Finding the biaxial strain in the (001) plane that gives Sr2TiSnO6 (I4/m) the wanted in-plane stress

The question for Sr2TiSnO6 (I4/m) is at which biaxial strain in the (001) plane its in-plane stress reaches −7.32 GPa, within 0.60 GPa. I am answering it with PBE calculations in GPAW 26.7.0. For this question I am limited to the settings -2.4, -1.2, +1.2 and +2.4 %, and I cannot place runs between them.

I started at +1.2 %, which gives 3.12 GPa. The value so far was too high. Since more stretching needs more tensile stress, I moved to −1.2 %, on the side this points to, and obtained −3.36 GPa. From a straight line through the two most recent points, the target should be near −2.7 %. Running at −2.4 %, the closest available setting, gives −6.96 GPa. This result lies within the tolerance, and I ended the search at this point.